Sought: the strain along [11-20] under uniaxial stress at which Si5Ge (P3m1) has a volume per atom of 19.97 Å³, within 0.03 Å³. Calculations with LDA in GPAW. Only the settings -2.4, -1.2, 0, +1.2 and +2.4 % are available for runs.

Run 1 at 0 %: 20.12 Å³. Current value: too high. Because stretching a crystal usually gives it more volume, the search moves to -2.4 % and obtains 19.83 Å³.

A straight line through the last two runs reaches the target at about -1.2 %. The nearest available setting, -1.2 %, gives 19.97 Å³. The search is complete after three runs, as this result lies within tolerance.

All runs, in the order made:

```
strain (%)  volume per atom (Å³)
0                          20.12
-2.4                       19.83
-1.2                       19.97
```